A scan over the biaxial strain in the (0001) plane to reach a wanted band gap for LiCuS (P6_3/mmc)

Our aim is a band gap of 1.25 eV for LiCuS (P6_3/mmc), within 0.01 eV. The setting to vary is the biaxial strain in the (0001) plane, and each run is an r2SCAN calculation in the unnamed code. Runs can be done at 0, +1, +2 and +3 %, but not at any setting in between or beyond.

Our starting point is 0 %, which gives 1.31 eV.

The first run used the setting at one end of the range, and its value came out too high. That leaves only settings on one side, so the next run uses +1 %. It gives 1.25 eV.

This result is close enough, so no further runs are needed.